Goal: among 9 crystals that contain magnesium, find one whose minimum direct gap is 6.1 eV within 0.2 eV. Calculations use TASK in GPAW 26.7.0, one crystal at a time. All crystal structures had been relaxed with HSE06 before these calculations. The mean atomic mass of each candidate is already known:

| candidate | structure | mean atomic mass (u) |
|---|---|---|
| MgCuAgSiS4 | I-4 | 44.01 |
| MgZn2CdS4 | I-42m | 49.46 |
| MgS | zinc blende | 28.18 |
| MgBe3Ge4P8 | C2 | 36.85 |
| Mg4TeSe3 | Pm-3m | 57.72 |
| MgS | rock salt | 28.18 |
| Mg2SiGeO6 | C2/m | 24.53 |
| KMg4As2P | P4/mmm | 39.64 |
| MgCu2GeSe2S2 | C2 | 55.76 |

For crystals that contain magnesium, those with a higher mean atomic mass mostly have a smaller minimum direct gap. We use this to choose the next candidate.

For MgCu2GeSe2S2, the first candidate, the minimum direct gap is 1.4 eV. Below target. MgS (zinc blende) has a lower mean atomic mass, 28.18 u, and gives 6.0 eV. That matches 6.1 eV. The search ends after two runs.